### AlInGe (P6_3/mmc): adjusting pressure to reach a set volume per atom

The question was at which pressure the volume per atom of AlInGe (P6_3/mmc) reaches 18.27 Å³, within 0.20 Å³. We answered it with PBEsol calculations in the unnamed plane-wave code. The possible settings were 0, 2, 4, 6 and 8 GPa, and runs were restricted to these.

The search began at 0 GPa. The result was 22.05 Å³. Because pressure lowers the volume per atom and the last result was too high, the next setting followed directly: 2 GPa. Its run gave 21.05 Å³. From a linear estimate through the last two runs, the target lay at about 7.6 GPa. We ran the nearest available setting, 8 GPa, and got 18.31 Å³. This was within the tolerance, so the search ended after three runs.

For reference, all runs are given below in the order in which they were performed.

| pressure (GPa) | volume per atom (Å³) |
|---|---|
| 0 | 22.05 |
| 2 | 21.05 |
| 8 | 18.31 |